### Finding a crystal with a chosen work function among films that contain tin

We want a crystal with a work function of 3.8 eV, give or take 0.1 eV, from a set of 13 films that contain tin. Each candidate gets its own PBEsol calculation in VASP.

Here is the mean nearest-neighbour distance of each candidate, from earlier calculations.

```
candidate        crystal structure                     film  mean nearest-neighbour distance (Å)
Pd3Ge2Sn10(110)                  –   8 Å, Ge at the surface                                2.677
ZnSnN2(11-20)                P-6m2                    3.6 Å                                2.019
PdSn4(001)                    Ccce                    9.6 Å                                2.691
Sr2GaSnP2(100)                   –   9 Å, Ga at the surface                                2.562
SiSnC(11-20)                  P3m1                    5.5 Å                                1.985
Y2AlSi2Sn(010)                C2/m                    6.2 Å                                2.739
Ni3Ag2Sn2(001)                C2/m                   10.0 Å                                2.507
IrSnO4(110)                 I4_1md                    4.6 Å                                1.959
HgPtSn(110)           half-Heusler                    9.1 Å                                2.726
Mg9Zn6Sn5(0001)                  –  13 Å, Zn at the surface                                2.900
In3Sn2(100)                      –   8 Å, Sn at the surface                                3.065
AgAu2Sn(10-10)                   –   8 Å, Ag at the surface                                2.700
Ni2AuSn(001)                  Cmcm                    6.5 Å                                2.582
```

Earlier results for films that contain tin show that those with a larger mean nearest-neighbour distance mostly have a smaller work function. We use this to choose the next candidate.

Candidate one is Ni3Ag2Sn2(001), which gives 4.3 eV.

The last result sits above the target. Next comes Y2AlSi2Sn(010), with its larger mean nearest-neighbour distance of 2.739 Å, and it gives 3.8 eV.

That fits the target of 3.8 eV. The crystal is found after two runs.